So, for Ba2NbBiO6 (P4/mmm): which pressure brings its lattice parameter c to 8.446 Å, to within 0.010 Å? We'll work it out with r2SCAN+D3(BJ)-ATM, using the unnamed plane-wave code. Keep in mind that the choices are 0, 2.5, 5, 7.5 and 10 GPa. We can't do a run at any other setting.

First try: 0 GPa, which gives 8.557 Å. We know that pressure usually shortens the lattice parameters. With the current value too high, the sensible next step is 2.5 GPa, and that gives 8.499 Å. A linear estimate based on the last two runs says about 4.8 GPa. The nearest setting we have is 5 GPa, giving 8.446 Å. So we're within the tolerance, and that ends the search.